Which of 9 crystals of two elements has a volume per atom of 14.874 Å³, within 0.800 Å³? To find out, the volume per atom is calculated with SevenNet-l3i5+D3(BJ) in SevenNet, one candidate at a time. Each candidate comes with a known mean atomic mass, collected in the table below.

| candidate | structure | mean atomic mass (u) |
|---|---|---|
| SnCl4 | P2/c | 52.10 |
| CO2 | P4_2/mnm | 14.67 |
| GaSe | P-6m2 | 74.35 |
| CsF | rock salt | 75.95 |
| SrO2 | I4/mmm | 39.87 |
| InSb | wurtzite | 118.29 |
| HfS2 | Pa-3 | 80.87 |
| K3Bi | Fm-3m | 81.57 |
| Y2O3 | R-3c | 45.16 |

Past results for crystals of two elements suggest that a higher mean atomic mass mostly comes with a larger volume per atom. The search leans on that tendency when picking candidates.

The search starts with K3Bi, which gives 38.882 Å³. Being too high, the result points towards a lower mean atomic mass, so CO2 is tried next. Its mean atomic mass is 14.67 u, and it yields 14.340 Å³. The result sits close enough to the target to settle the matter, and the search ends with this crystal after two runs.